I look among 14 crystals of space group C2/m that contain tungsten for one with a maximum zone-centre phonon frequency without LO shift of 231.1 cm⁻¹, to within 20.0 cm⁻¹. Each candidate is calculated in turn with PET-OMat-S in UPET 0.3.1. Table of mean nearest-neighbour distance for the candidates, taken from earlier calculations:

```
candidate  mean nearest-neighbour distance (Å)
NbW2Si6                                   2.64
ZrHf2WC4                                  2.26
TaNbW2                                    2.78
WMoSi4                                    2.61
Pt6WMo2                                   2.75
W3Mo2Si10                                 2.61
Zr2NbWC4                                  2.25
Hf2W3Si10                                 2.62
TiNi4W                                    2.55
HfNb2WO8                                  2.06
Nb2W3Mo2                                  2.77
VW2Si6                                    2.59
Ti2VWO8                                   1.98
TaW2Si6                                   2.64
```

I go by a trend from earlier results for crystals of space group C2/m that contain tungsten: the ones with a larger mean nearest-neighbour distance mostly have a lower maximum zone-centre phonon frequency without LO shift.

1. For WMoSi4, the first candidate, the maximum zone-centre phonon frequency without LO shift is 427.9 cm⁻¹.
2. The result is too high. Next is Nb2W3Mo2, with a mean nearest-neighbour distance of 2.77 Å, which is larger. It gives 262.8 cm⁻¹.
3. Too high. I switch to a larger mean nearest-neighbour distance, choosing TaNbW2 at 2.78 Å: 233.0 cm⁻¹.

It matches 231.1 cm⁻¹ within the tolerance, so this is the crystal I wanted.